# Ionisation energy as a selection criterion for films that contain sulfur

This section describes a search among 8 films that contain sulfur for one whose ionisation energy equals 5.9 eV, within 0.1 eV. Each candidate is calculated individually with PBEsol in CP2K. All calculations were performed on structures that had been relaxed beforehand with PBE.

Earlier calculations provide the band gap for every candidate, as summarised in the following table.

```
candidate         crystal structure                   film  band gap (eV)
CdHgTeS(11-20)                 P3m1                  4.5 Å            1.9
TaTlS3(010)                    Pnma                  7.1 Å            2.0
HfPbS3(010)                    Pnma                  5.7 Å            1.7
Si2SO3(0001)                      –  7 Å, S at the surface            2.7
NaBiSeS(100)                 Pmn2_1                  8.4 Å            0.6
MgPbSeS(11-20)                  R3m                  8.1 Å            1.8
MgZn4S5(11-20)                    –  8 Å, S at the surface            2.5
MgZnCd2S2O2(110)               Amm2                  8.7 Å            1.2
```

Among films that contain sulfur, a larger band gap has mostly been found together with a higher ionisation energy in earlier results, and the search is directed accordingly.

1. The first calculation is carried out for NaBiSeS(100) and yields an ionisation energy of 4.5 eV.
2. As the result is too low, a candidate with a larger band gap is taken next. For MgPbSeS(11-20) (1.8 eV), the calculation gives 5.2 eV.
3. Being below the target, this result points to a crystal with a larger band gap. Si2SO3(0001), whose band gap is 2.7 eV, gives 7.1 eV.
4. From the last two results, a linear estimate indicates a band gap of approximately 2.1 eV. The next candidate is therefore TaTlS3(010) (2.0 eV), with the result 5.9 eV.

This crystal is therefore the one sought, and the search ends after four runs.